## Matching a required elastic constant C12 within a set of crystals of two elements

Calculations with PET-MAD-S 1.6 in UPET were run one candidate at a time to find which of 9 crystals of two elements gives an elastic constant C12 of 195.05 GPa within 6.00 GPa.

The volume per atom of each candidate was already known from earlier calculations and is listed below.

| candidate | structure | volume per atom (Å³) |
|---|---|---|
| YAl3 | Cu3Au type | 19.20 |
| GaN | rock salt | 9.39 |
| Au2O | Pn-3m | 17.64 |
| NbGe2 | I4/mmm | 16.21 |
| TaN | P-62m | 11.45 |
| LiF | rock salt | 8.03 |
| Ag2O | Pn-3m | 18.02 |
| LiCd | Fd-3m | 18.53 |
| AuPt | R-3m | 16.32 |

For crystals of two elements, earlier results indicated that the elastic constant C12 was mostly lower where the volume per atom was larger. The search made use of this.

The search started with AuPt, which gave 158.20 GPa. With the result too low, the search moved to a smaller volume per atom: NbGe2 (16.21 Å³), which gave 82.39 GPa. With NbGe2, the value moved away from the target even though the volume per atom suggested otherwise. The search continued with this in mind. Since the value fell short of the target, GaN was chosen for its smaller volume per atom of 9.39 Å³. The result was 198.15 GPa. This crystal satisfied the criterion, and the search was closed.